# Finding a crystal with a chosen formation energy among crystals of space group P2_1

Here we ask which of 9 crystals of space group P2_1 comes within 0.020 eV/atom of a formation energy of −0.313 eV/atom. Calculations with SevenNet-l3i5 in SevenNet are run for one candidate after another. For every candidate, the mean atomic mass is known in advance and listed below.

| candidate | mean atomic mass (u) |
|---|---|
| Ni4Si3Ge | 49 |
| MnReGe2 | 97 |
| Ru2SiGe | 76 |
| FeCoSn2 | 88 |
| FeCoGe2 | 65 |
| Mn2SiGe | 53 |
| SiGeN2O | 29 |
| FeCoSi2 | 43 |
| Ir2SiGe | 121 |

When choosing among crystals of space group P2_1, it helps that a higher mean atomic mass has mostly gone with a higher formation energy in earlier results for such crystals. We let this guide the search. The first candidate is FeCoSi2, and its formation energy comes out at −0.593 eV/atom. Too low. The next candidate should have a higher mean atomic mass, so we pick FeCoGe2, with 65 u, and get −0.184 eV/atom. Drawing a straight line through the last two results, we expect the target near a mean atomic mass of 58 u. The closest remaining candidate is Mn2SiGe, at 53 u, which gives −0.310 eV/atom. So this crystal is the one we were searching for, and we can stop here.